We seek, among 10 crystals of space group P4/mmm that contain iodine, one whose Young's modulus is 30 GPa within 1 GPa, calculating the Young's modulus of one candidate at a time with PET-OMAD-S in UPET 0.3.1.

The mean nearest-neighbour distance of each candidate is known from earlier calculations:

| candidate | mean nearest-neighbour distance (Å) |
|---|---|
| CsSnI2Cl | 3.15 |
| CsPbICl2 | 3.11 |
| K3I2Br | 3.56 |
| SrLi4Se2I2 | 2.68 |
| K2IBr | 3.40 |
| CsSnI2Br | 3.21 |
| Na2IBr | 3.09 |
| Rb2IBr | 3.55 |
| CsCaIBr2 | 3.10 |
| YTi2S4I | 2.45 |

Trend for crystals of space group P4/mmm that contain iodine from earlier results: larger mean nearest-neighbour distance, mostly lower Young's modulus. The candidates are chosen accordingly. First candidate: Na2IBr, with a Young's modulus of 26 GPa. Below the target, so the choice moves to a smaller mean nearest-neighbour distance. SrLi4Se2I2 (2.68 Å) gives 30 GPa. This meets the target of 30 GPa, so the search ends with this crystal.